**Finding the strain along [0001] under uniaxial stress that gives BaTiO3 (R3m) a target density**

Goal: the strain along [0001] under uniaxial stress at which BaTiO3 (R3m) has a density of 5.95 g/cm³, within 0.01 g/cm³. Calculations with PW91 in VASP 6.6.1. Only -4.5, -3, -1.5 and 0 % are available as settings.

First run at −1.5 %: 5.82 g/cm³. Stretching a crystal usually lowers its density. With the value too low, this points to −3 %, which gives 5.89 g/cm³. By a linear estimate the target lies at about −4.3 %. Next run at −4.5 %, the nearest setting: 5.95 g/cm³. This lies within tolerance. No further runs are needed.